The aim was a mean nearest-neighbour distance of 2.5849 Å for Y2CdS4 (spinel), to within 0.0005 Å, by adjusting the biaxial strain in the (001) plane. The calculations used PET-OMAD-S in UPET. It should be said that the calculations are restricted to -0.5, 0, +0.5 and +1 %.

At 0 %, the calculation gives 2.5889 Å. At this point the result is too high. It is known that stretching a crystal usually moves its atoms apart, so the search moves to −0.5 %. This gives 2.5848 Å. That is close enough to the target of 2.5849 Å, and the search concludes after two runs. Exactly 2.5849 Å would be expected at about −0.488 %, by interpolation between the runs.